We want to find which of 8 crystals of space group I-4m2 has an estimated Vickers hardness of 4.95 GPa, within 0.20 GPa. We calculate the estimated Vickers hardness for one candidate at a time with LDA in SIESTA.

Each candidate's mean nearest-neighbour distance is known from earlier calculations. The values are as follows.

```
candidate  mean nearest-neighbour distance (Å)
Ga3As2P                                   2.40
Ga3AsN2                                   2.06
Al3As2P                                   2.41
AlIn2N3                                   2.03
AlGa2As3                                  2.44
In3AsN2                                   2.26
AlIn2As3                                  2.54
In3As2P                                   2.59
```

Earlier results for crystals of space group I-4m2 show that those with a larger mean nearest-neighbour distance mostly have a lower estimated Vickers hardness. I use this to guide the choice.

1. We start with Al3As2P, whose estimated Vickers hardness comes out at 6.55 GPa.
2. This is above the target, so we pick a crystal with a larger mean nearest-neighbour distance next: In3As2P, with a mean nearest-neighbour distance of 2.59 Å. It gives 4.48 GPa.
3. Drawing a straight line through the last two points, we find the target at a mean nearest-neighbour distance of roughly 2.55 Å. We choose AlIn2As3, whose mean nearest-neighbour distance of 2.54 Å lies closest, and obtain 4.84 GPa.

This matches 4.95 GPa within the tolerance, so the search ends here after three runs.